The search varies the biaxial strain in the (100) plane until the band gap of TiSiO4 (P2) matches 4.689 eV within 0.006 eV, using LAK in VASP 6.6.1. A separate method, PBEsol, supplies the relaxed crystal structures used here. Runs are possible at -3, -1.5, 0, +1.5 and +3 % only.

At +1.5 %, the first calculation gives 4.571 eV. The result lies below the target. A second run at −1.5 % shows the direction and gives 4.689 eV. With this result inside the tolerance, the search concludes after two runs.